Which share of Sb replaced by As gives Sb2Se3 (Pnma) a density of 5.8 g/cm³? We accept results within 0.1 g/cm³. The calculations use VASP with r2SCAN+D3(BJ). Only a fixed set of settings can be used. These are 0, 37.5, 62.5, 75 and 100 %.

Our first calculation is at 100 %. It yields 5.2 g/cm³. The first run used the setting at one end of the range, and its result was too low. Only settings on one side remain. The next run uses 75 % and gives 5.3 g/cm³. The step helped, but too little. A run further on, at 62.5 %, gives 5.4 g/cm³. The linear estimate from the last two runs is about 13 %. The closest setting we can use is 0 %. There the result is 5.8 g/cm³. The value matches 5.8 g/cm³ within the tolerance, and no further run is needed.